Crystals that contain potassium: screening by band gap

The aim is to find, among 16 crystals that contain potassium, one with a band gap of 0.41 eV (tolerance 0.10 eV). Candidates are calculated one by one using PBEsol in GPAW. The crystal structures had been relaxed beforehand with r2SCAN, not with the method used for these calculations. Each candidate's mean atomic mass, known in advance, is as follows.

| candidate | structure | mean atomic mass (u) |
|---|---|---|
| KCaCO3F | P-6m2 | 22.60 |
| K5NaS3 | P-62m | 34.96 |
| KPbBr3 | Pnma | 97.20 |
| K2SeBr6 | Fm-3m | 70.73 |
| KHgI3 | cubic perovskite | 124.08 |
| CsKSn4Cl10 | I422 | 62.58 |
| K2Sn2Se5 | C2/c | 78.94 |
| KLiTa2O6 | Fm-3m | 50.39 |
| KSn2Cl5 | I4/mcm | 56.72 |
| KGeI3 | cubic perovskite | 98.49 |
| RbKS3 | Cmc2_1 | 44.15 |
| K2WCl6 | Fm-3m | 52.75 |
| K3Sb | P6_3/mmc | 59.76 |
| KAlMo2O8 | P-3m1 | 32.16 |
| K6Si2O7 | P2_1/c | 26.85 |
| K3AsS4 | I-42m | 40.06 |

Earlier work on crystals that contain potassium suggests that their mean atomic masses and band gaps mostly move in opposite directions, a higher mean atomic mass going with a smaller band gap. That guided the selection here. Starting with KHgI3, the calculated band gap is 0.00 eV. Too low. Moving to a lower mean atomic mass, the search takes KGeI3, at 98.49 u, which returns 0.40 eV. The result lies within the tolerance, which makes this the crystal being looked for.